Finding the strain along [001] under uniaxial stress at which Ga3AsP2 (Imm2) reaches a chosen volume per atom

To see at which strain along [001] under uniaxial stress Ga3AsP2 (Imm2) attains a volume per atom of 23.030 Å³, within 0.020 Å³, we run a sequence of calculations with GFN1-xTB in tblite. The calculations are limited to a fixed set of settings, namely -2.4, -1.2, 0, +1.2 and +2.4 %, and no values in between are available.

We begin at 0 % and obtain 22.919 Å³. The value so far is too low. Since stretching a crystal usually gives it more volume, the next setting should lie on the side this indicates, and so we take +1.2 %, which gives 23.017 Å³. The result is close enough to the target of 23.030 Å³, and no further runs are needed.